Here the task is to tune the strain along [100] under uniaxial stress until the volume per atom of TaNbCN (Cm) is 11.18 Å³, within 0.01 Å³. The runs are done with optB88-vdW in CP2K 2026.2. You can only run the calculation at the following settings: -2.4, -1.2, 0, +1.2 and +2.4 %.

We start at 0 % and get 11.29 Å³.
The current value is too high. We know that stretching a crystal usually gives it more volume. That points to −1.2 % as the next setting, and it gives 11.24 Å³.
From a straight line through the last two points, the target should lie near −2.6 %. The closest setting we can use is −2.4 %, and there the result is 11.18 Å³.
That meets the target of 11.18 Å³ within the tolerance, and the search ends.